The substitution energy across point defects in crystals that contain silicon and the search for a target value

We search 11 point defects in crystals that contain silicon for a substitution energy of -1.22 eV. The tolerance is 0.10 eV. Candidates are calculated one at a time with PBEsol in VASP 6.6.1. For each candidate, earlier calculations provide the change in volume per atom. These values are collected below.

| candidate | crystal structure | defect | change in volume (%) |
|---|---|---|---|
| Pd2Si | antifluorite | Ag-doped, cell of 24 atoms | 1.016 |
| Mg2SiO4 | spinel | Al-doped, cell of 28 atoms | 1.986 |
| Si4SnC5 | P3m1 | Sc-doped, cell of 40 atoms | -0.677 |
| CaSi | Cmcm | Ga-doped, cell of 32 atoms | 0.733 |
| Co3NiSi8 | Pm-3m | Ga-doped, cell of 24 atoms | 0.995 |
| Al2Fe3Si3 | P-1 | Ga-doped, cell of 32 atoms | 0.747 |
| LaIrSi3 | I4mm | Ge-doped, cell of 25 atoms | 0.655 |
| Be2Si2As3P | Pm | Sb-doped, cell of 32 atoms | 2.371 |
| Si3GeO8 | P-4 | Al-doped, cell of 24 atoms | 5.448 |
| Si2Ge3C | Cm | Bi-doped, cell of 36 atoms | 2.211 |
| Y2Si2O7 | C2/m | Sr-doped, cell of 33 atoms | 2.485 |

Earlier results on point defects in crystals that contain silicon help here. Where the change in volume per atom is larger, the substitution energy is mostly higher. The next candidate is chosen on this basis. We start with Ge-doped LaIrSi3. The result is 0.21 eV. Too high. The next choice is Sc-doped Si4SnC5, whose change in volume per atom is smaller, at -0.677 %. Its result is -1.23 eV. This is the crystal we were looking for. Its result matches the target, -1.22 eV.